**Finding a wanted linear thermal expansion coefficient at 300 K among crystals of two elements**

I sought, among 12 crystals of two elements, a crystal with a linear thermal expansion coefficient at 300 K of 15.4 ×10⁻⁶/K within 0.5 ×10⁻⁶/K. The linear thermal expansion coefficient at 300 K was computed with PET-OMAD-S in UPET 0.3.1, one candidate at a time.

Earlier calculations provide the Debye temperature of every candidate, and I collect them here.

| candidate | structure | elastic Debye temperature (K) |
|---|---|---|
| SiO2 | I-42d | 479 |
| SrH2 | fluorite | 353 |
| Pt3Ru | Cu3Au type | 331 |
| SiSe2 | Cc | 207 |
| NbSb2 | C2/m | 328 |
| SiGe | R-3m | 406 |
| CuIr | P4/mmm | 318 |
| ZrAg | P4/nmm | 285 |
| Ag3Sn | Cu3Au type | 193 |
| LiI | wurtzite | 107 |
| Cu2Sb | P4/nmm | 268 |
| TaV3 | Fm-3m | 146 |

Among crystals of two elements, a higher Debye temperature has mostly gone together with a smaller linear thermal expansion coefficient at 300 K in earlier results, and I let this guide my choice.

1. The search starts with Ag3Sn. Its linear thermal expansion coefficient at 300 K is 17.9 ×10⁻⁶/K.
2. This is too high, so I turned to a crystal with a higher Debye temperature: SiSe2, whose Debye temperature is 207 K. It gives 15.1 ×10⁻⁶/K.

This crystal is the one sought, and two runs were enough to find it.